We determine at what biaxial strain in the (100) plane the density of Sr2TiRuO6 (I4/m) comes to 5.62 g/cm³ within a tolerance of 0.01 g/cm³. The calculations are carried out with MACE-MPA-0 in MACE 0.3.16. Runs are available at -0.5, 0, +0.5 and +1 % and at no other setting.

At 0 %, the starting point of the search, the result is 5.60 g/cm³.

As the current result is too low and stretching a crystal usually lowers its density, the search continues on the side this indicates, with -0.5 %. That run gives 5.62 g/cm³.

That is close enough to the target, so the search stops at this point, having taken two runs.